## Volume per atom of AlGaInP3 (P3m1) as a function of biaxial strain in the (0001) plane

At which biaxial strain in the (0001) plane does AlGaInP3 (P3m1) attain a volume per atom of 22.27 Å³, to within 0.06 Å³? This was determined from PBEsol calculations performed with Quantum ESPRESSO 7.5. Calculations are available only at the following settings: -2, -1, 0, +1 and +2 %.

We began at 0 %, which yields 21.93 Å³.
Because stretching a crystal usually gives it more volume, a value that is too low indicates on which side the target lies. The next run was therefore made at +1 % and yielded 22.26 Å³.
The result is within the tolerance, so no further runs were required.